The question was at which biaxial strain in the (001) plane the in-plane stress of ScTaPb2O6 (Amm2) reached -3.856 GPa, within 0.600 GPa. I answered it with calculations using PET-OMat-S in UPET. The set of settings open to calculation was -2, -1, +1 and +2 %, and nothing else.

I started at -1 %, which gave -2.547 GPa. The result so far was too high, and more stretching needs more tensile stress. That pointed to -2 % as the next setting, which gave -5.299 GPa. Neither -2 % nor -1 % gave a result within the tolerance, although these two neighbouring settings straddled -3.856 GPa. Interpolating linearly between them gave about -1.5 %. Of the two, -1 % came closest with -2.547 GPa.